# Finding the share of Si replaced by Ge that gives Pd2Si (P-62m) a target density

For Pd2Si (P-62m) we ask which share of Si replaced by Ge gives a density of 9.58 g/cm³ within 0.05 g/cm³. The answer comes from a series of PBE calculations carried out in Quantum ESPRESSO 7.5. Only 0, 33.3, 66.7 and 100 % can be chosen as settings for a run.

Our first calculation is at 0 %. It gives 9.23 g/cm³.
With the first run at one end of the range giving too low a value, the search can only continue toward the other end. The next step is 33.3 %, which yields 9.57 g/cm³.
This is close enough to 9.58 g/cm³, so the search is complete after two runs.